At which share of As replaced by P does the lattice parameter c of As (R-3m) come to 9.94 Å, within 0.04 Å? I tried to answer this with LDA calculations in CP2K 2026.2. I could only run the calculations at 0, 25, 50, 75 and 100 %, so the answer has to come from those settings.

I began with 50 %, which gives 9.48 Å.

The result is too low, and I do not yet know which way to turn. At 0 %, I get 9.94 Å. That result lies within the tolerance, so two runs were all it took.